Using optB86b-vdW in VASP, we calculated the band gap for one candidate at a time in order to find which of 14 crystals that contain phosphorus reaches 1.496 eV within 0.060 eV. All calculations were carried out on structures relaxed beforehand with PBEsol.

For each candidate the mean atomic mass is already available, and the values are listed below.

| candidate | structure | mean atomic mass (u) |
|---|---|---|
| Ga2In4As3P3 | Cm | 76.4 |
| Ba3BPO3 | P6_3/mmc | 62.7 |
| LiZnPTeSe3 | P1 | 66.8 |
| Al3AsP2 | Cc | 36.3 |
| SrZrNi4P4 | C2/m | 53.8 |
| LiZnPSe4 | I-4 | 59.9 |
| AlTlAsP | P3m1 | 84.3 |
| LaNiBP | P4/nmm | 59.8 |
| CdSnP2 | I-42d | 73.3 |
| Cd3P2 | Pn-3m | 79.8 |
| Al2GaInP4 | R3m | 45.3 |
| MgSnP2 | I-42d | 51.2 |
| MnCdPI | Cm | 81.3 |
| Ta2NbP3 | Amm2 | 91.3 |

The selection relied on a trend seen in earlier results for crystals that contain phosphorus, in which a higher mean atomic mass usually accompanies a smaller band gap.

1. The initial candidate was Cd3P2, whose band gap came out at 0.000 eV.
2. With the result below the target, the search moved to Al2GaInP4, whose mean atomic mass is lower at 45.3 u, and obtained 1.176 eV.
3. The result lies below the target. The next candidate, Al3AsP2, has a lower mean atomic mass (36.3 u) and gave 1.508 eV.

As the value lies within the tolerance, this is the crystal sought, found after three runs.